We look for the biaxial strain in the (0001) plane that gives K5CuSb2 (R-3m) an in-plane stress of -1.19 GPa, within 0.10 GPa. Each run is a PET-OMat-S calculation in UPET. Runs were possible at a fixed set of settings only. These were -2.4, -1.2, +1.2 and +2.4 %.

The search begins at +1.2 %, with a result of 0.48 GPa.

The current value is too high. Here the physics helps, since more stretching needs more tensile stress. The next setting is therefore -1.2 %. It gives -0.54 GPa.

A straight line through the last two runs hits the target at about -2.7 %. The nearest available setting is -2.4 %. It gives -1.14 GPa.

This is close enough to the target of -1.19 GPa. The search stops after three runs.